This part concerns Ge (P6_3/mmc). Using Tersoff calculations in LAMMPS 22 Jul 2025, I search for the pressure at which its mean nearest-neighbour distance is 2.407 Å, give or take 0.002 Å. My runs are restricted to 0, 1.5, 3 and 4.5 GPa.

At 1.5 GPa I get 2.434 Å.

The value so far was too high. Since pressure usually brings the atoms closer together, I moved to 4.5 GPa, on the side this points to, and obtained 2.407 Å.

That is close enough to the target of 2.407 Å, and the search ends here.